# Screening crystals of space group Cmmm for a target degree of spin polarisation near the Fermi level

Among 8 crystals of space group Cmmm, we look for one with a degree of spin polarisation near the Fermi level within 1 % of 99 %. Calculations with PBE in Quantum ESPRESSO 7.5 are run for one candidate at a time.

For all candidates, the mean atomic mass is known in advance:

| candidate | mean atomic mass (u) |
|---|---|
| Co3Ni2Ru5 | 80.0 |
| Co3Ni2Pd5 | 82.6 |
| Fe5Co3Ni2 | 57.3 |
| TaVO4 | 49.3 |
| VWO4 | 49.8 |
| TiVO4 | 27.1 |
| NbVO4 | 34.6 |
| CoAg | 83.4 |

In crystals of space group Cmmm, as earlier results show, the degree of spin polarisation near the Fermi level is mostly lower where the mean atomic mass is higher. This points to which candidate to take. First, VWO4 is calculated. The result is 67 %. The result is below the target. We therefore turn to a crystal with a lower mean atomic mass, namely NbVO4 (34.6 u), and obtain 83 %. Since the value is too low, we choose TiVO4, whose mean atomic mass is lower, at 27.1 u. Its result is 100 %. No further crystals need to be checked, since this one is within the tolerance of the target.